The question is at which pressure the transverse speed of sound of ZrO2 (P4_2/nmc) reaches 4.27 km/s, within 0.04 km/s. We answer it with r2SCAN calculations in VASP. The available runs are at 0, 5, 10, 15 and 20 GPa only.

Starting from 15 GPa, we obtain 4.17 km/s.

That is too low. One run does not tell us which way to go, so we try 5 GPa next and get 3.82 km/s.

The linear estimate from the last two runs is about 17.9 GPa. The nearest setting we can use is 20 GPa: 4.28 km/s.

That is within the tolerance, so the search stops here.

The table below lists every run described above, in the order they were made.

```
pressure (GPa)  transverse speed of sound (km/s)
15                                          4.17
5                                           3.82
20                                          4.28
```